The question addressed here is which pressure brings the lattice parameter a of RbIO4 (F-43m) to 8.57 Å, to within 0.04 Å, and it is answered by a series of PBE calculations with GPAW 26.7.0. Within the present set of calculations, the setting can take only the values 0, 1.5, 3 and 6 GPa, and values in between are not accessible.

The search opens with a run at 6 GPa, which gives 7.84 Å. As the current result is too low and pressure usually shortens the lattice parameters, the search continues on the side this indicates, with 1.5 GPa. That run gives 8.23 Å. Since the previous step was in the right direction but too short, we proceed to 0 GPa, where the result is 8.55 Å. Since this falls inside the tolerance, the search ends, after three runs in total.